Which strain along [100] under uniaxial stress gives Mg2SiGeN4 (Pc) a density of 3.778 g/cm³? A deviation of up to 0.004 g/cm³ is accepted. The density is calculated with PBEsol in VASP. Only 0, +1.2, +2.4 and +3.6 % are open to calculation.

At 0 %, the result is 3.806 g/cm³. The result is too high, and stretching a crystal usually lowers its density. So +1.2 % is the next setting. It yields 3.780 g/cm³. That is within the tolerance, so no further run is needed. Total: two runs.